The goal is the biaxial strain in the (100) plane at which Ga2Ru (Fddd) has a mean nearest-neighbour distance of 2.540 Å, to within 0.003 Å. Runs use r2SCAN in the unnamed plane-wave code. Runs are only possible at the settings -2, -1, 0, +1 and +2 %.

A first run at −2 % yields 2.524 Å.

The current result is too low, and stretching a crystal usually moves its atoms apart. The search therefore moves to −1 % and obtains 2.540 Å. This meets the target of 2.540 Å within tolerance, and the search ends after two runs in total.